At which biaxial strain in the (11-20) plane does the density of SiGe2Pb (R3m) reach 6.029 g/cm³, to within 0.010 g/cm³? We answer this with PBE calculations in VASP 6.6.1. Runs are possible only at the following settings: -3, -2, -1 and 0 %.

We start at 0 % and obtain 5.796 g/cm³. The current result is too low. We know that stretching a crystal usually lowers its density, so we move to -2 %, and the value there is 5.950 g/cm³. From the last two runs, a linear estimate places the target at about -3.0 %. At -3 %, the nearest available setting, we obtain 6.026 g/cm³. This is within the tolerance, so the search ends here.